Sought is the biaxial strain in the (001) plane at which ZrTiO4 (I-4m2) has an effective hole mass of 2.202 mₑ (within 0.030 mₑ). Calculations with PBEsol+D3(BJ)-ATM in the unnamed plane-wave code are used for this. No settings other than -1, 0, +1 and +2 % are accessible for the runs.

A starting run at 0 % yields 2.554 mₑ.

This is too high, and with one run it is not yet known which way to go. A second run is made at -1 %, giving 2.842 mₑ.

A straight line through the last two runs reaches the target at about +1.2 %. The nearest available setting, +1 %, gives 2.319 mₑ.

The direction was right, but the step was too short. A run further on, at +2 %, gives 2.195 mₑ.

With this, the target of 2.202 mₑ is met within the tolerance, and the search is ended.

An exact 2.202 mₑ would be expected at about +1.94 %, as interpolated between the runs.